### Searching films that contain arsenic for a set electron affinity

Which of 13 films that contain arsenic had an electron affinity of 4.125 eV, within 0.040 eV? We calculated one candidate after another with r2SCAN in VASP 6.6.1. The structures had been relaxed beforehand with PBEsol. From earlier calculations, the candidates had the following values of band gap:

| candidate | crystal structure | film | band gap (eV) |
|---|---|---|---|
| AlB2Sb2As(11-20) | P3m1 | 3.8 Å | 1.3 |
| InAs(110) | – | 11 Å, As at the surface | 1.0 |
| Cd2AsCl(11-20) | P3m1 | 4.4 Å | 2.1 |
| LiAsSe2(110) | C2/m | 16.2 Å | 0.3 |
| ZnGeAs2(11-20) | R3m | 8.0 Å | 0.4 |
| AlInAsP(11-20) | R3m | 4.1 Å | 2.2 |
| GaInAsP(11-20) | R3m | 8.1 Å | 1.5 |
| Al4SbAs2P(11-20) | R3m | 4.1 Å | 2.1 |
| Ga3SbAs2(010) | Imm2 | 18.6 Å | 0.8 |
| SrCd2SbAs(11-20) | – | 9 Å, As at the surface | 0.9 |
| Sb2AsS2(110) | C2/m | 7.3 Å | 1.2 |
| AlAs(10-10) | wurtzite | 10.4 Å | 1.9 |
| GaInBiAs(11-20) | R3m | 11.0 Å | 0.6 |

We relied on a trend seen earlier for films that contain arsenic, where those with a larger band gap mostly had a smaller electron affinity.

For the first candidate, ZnGeAs2(11-20), the electron affinity came out as 4.696 eV.

Since the result was too high, we chose Sb2AsS2(110), with a larger band gap of 1.2 eV. It gave 4.143 eV.

Sb2AsS2(110) met the target with 4.143 eV, after two runs.